Which of 11 crystals that contain antimony has a volume per atom of 32.65 Å³, within 0.60 Å³? This was determined by calculating the volume per atom of one candidate at a time in Quantum ESPRESSO with PBE. The known values of mean atomic mass for all candidates are given in the following table.

| candidate | structure | mean atomic mass (u) |
|---|---|---|
| Hf6W6Bi3Sb | R3 | 182.7 |
| In3SbPN | P3m1 | 85.2 |
| InGe4BiSb2Te10 | Pm | 118.5 |
| B2SbAs | P-4m2 | 54.6 |
| Na2NbSbO6 | R3 | 35.7 |
| HgSbS2 | R-3m | 96.6 |
| AlSb | zinc blende | 74.4 |
| Ga3InSb2As2 | Amm2 | 89.7 |
| GaBSbP | R3m | 58.3 |
| Sr2Ti2Sb2OF2 | I4/mmm | 63.2 |
| GeSb2Te3Se | Imm2 | 111.1 |

Since earlier results for crystals that contain antimony show that a larger volume per atom is mostly found together with a higher mean atomic mass, the candidates were chosen accordingly.

A first calculation for GaBSbP yields 19.65 Å³.

As the result is below the target, InGe4BiSb2Te10 was chosen next for its higher mean atomic mass (118.5 u). This gives 33.02 Å³.

With the target of 32.65 Å³ matched within tolerance, the search ends at this crystal after two runs.